**Volume per atom of InCu3 (P-3m1) as a function of pressure**

The aim here is to find the pressure at which InCu3 (P-3m1) has a volume per atom of 13.84 Å³, give or take 0.03 Å³. Each run uses WC in SIESTA 5.4.2. Runs can be done only at 0, 2, 4 and 6 GPa, and at no other settings.

Run one is at 0 GPa and comes out at 14.29 Å³. 4 GPa comes next, because the value is too high and pressure lowers the volume per atom. This run gives 13.85 Å³. Close enough to 13.84 Å³, so no further runs are needed.